# Finding the biaxial strain in the (001) plane that gives ZrNbN2 (P4/mmm) the wanted minimum optical phonon frequency

This search concerns ZrNbN2 (P4/mmm). We want the biaxial strain in the (001) plane at which its minimum optical phonon frequency is 123.48 cm⁻¹, within 3.00 cm⁻¹. All runs use PBE in CP2K 2026.2. Only the settings 0, +1.2, +2.4 and +3.6 % can be used for the runs.

First we calculate at 0 %. This gives 155.82 cm⁻¹. The first run used the setting at one end of the range, and its value is too high. Only settings on one side are left. The next run uses +2.4 %. It gives 133.74 cm⁻¹. From the last two runs, a straight line points to about +3.5 %. We use +3.6 %, the nearest available setting. The result is 116.65 cm⁻¹. Settings +2.4 % and +3.6 % sit next to each other. The target 123.48 cm⁻¹ falls between their results. Neither is close enough. The nearer one is +3.6 %, with 116.65 cm⁻¹. Drawing a line between them, we reach the target at about +3.1 %.

The following table gives each run from the steps above, in the order they were made.

```
strain (%)  min. optical phonon at Γ (cm⁻¹)
0                                    155.82
2.4                                  133.74
3.6                                  116.65
```